A search over crystals that contain gallium for a chosen minimum direct gap

The task is to find, among 12 crystals that contain gallium, a crystal whose minimum direct gap is 1.63 eV to within 0.09 eV. Each candidate is calculated in turn with r2SCAN+rVV10, using VASP. The structures entering these calculations come from an earlier relaxation with LDA. The following table shows the known mean atomic mass of all candidates.

| candidate | mean atomic mass (u) |
|---|---|
| GaIn3P4 (P-43m) | 67.3 |
| GaAlAs2 (R3m) | 61.6 |
| Ga3AlN4 (Cm) | 36.5 |
| Y3AlGaIn3N8 (Cm) | 51.2 |
| Ga3SbAsP (Imm2) | 72.8 |
| Ga3AlAs4 (Cm) | 67.0 |
| Sc2AlGaO6 (R3) | 28.3 |
| GaIn3As4 (P-43m) | 89.2 |
| AlGa4As3P2 (R3m) | 59.3 |
| Ga2Cd3SnO8 (Cm) | 51.7 |
| GaAlSb2 (Cm) | 85.1 |
| AlGa5AsP5 (Cm) | 50.4 |

Among crystals that contain gallium, earlier results show that the minimum direct gap is mostly smaller when the mean atomic mass is higher, which gives us a sensible order in which to test the candidates.

1. The calculation for Ga3SbAsP, our first candidate, yields 0.78 eV.
2. That falls short of the target, so we move to AlGa4As3P2, which has a lower mean atomic mass of 59.3 u. The calculation gives 1.55 eV.

That makes this crystal the one sought, and no further candidates need to be checked.